The mean nearest-neighbour distance of Pb7SeS6 (C2/m) is to reach 3.0056 Å, within 0.0004 Å, by choice of the strain along [001] under uniaxial stress. Runs use PBE in VASP. No settings other than -1, 0, +1 and +2 % are available for runs.

A first run at 0 % yields 3.0029 Å. The current value is too low. It is known that stretching a crystal usually moves its atoms apart. The next setting is therefore +1 %, giving 3.0054 Å. This meets the target within the tolerance. The search ends after two runs.